HfMn6Sn6 (P6/mmm): solving for the biaxial strain in the (0001) plane that yields a given strain normal to the plane

The question here is at which biaxial strain in the (0001) plane the strain normal to the plane of HfMn6Sn6 (P6/mmm) reaches -0.219 %, within 0.040 %. We answer it with PET-OMat-S calculations in UPET 0.3.1. The settings available for a run are -1.5, -0.75, +0.75 and +1.5 %, and nothing in between.

To begin, we calculate at -0.75 %. The result is 0.204 %. Running +0.75 % next gives -0.216 %. This setting was chosen because the value was too high and a crystal that is stretched in a plane usually gets thinner across it. This is within the tolerance of the target, so the search stops here.